The aim is to find the strain along [010] under uniaxial stress at which TiVWGe6 (P2) has a density of 8.554 g/cm³, within 0.008 g/cm³. Each run is a MACE-MPA-0 calculation in MACE 0.3.16. A run can be set up at -2.4, -1.2, 0, +1.2 and +2.4 %, but not at any other setting.

The first setting is 0 %, and it gives 8.639 g/cm³. So far the result is too high. It is known that stretching a crystal usually lowers its density. This points to +1.2 % as the next setting, which gives 8.598 g/cm³. A linear estimate from the last two runs points to about +2.5 %. The closest setting on offer is +2.4 %. It gives 8.551 g/cm³. This is within the tolerance. The search is complete.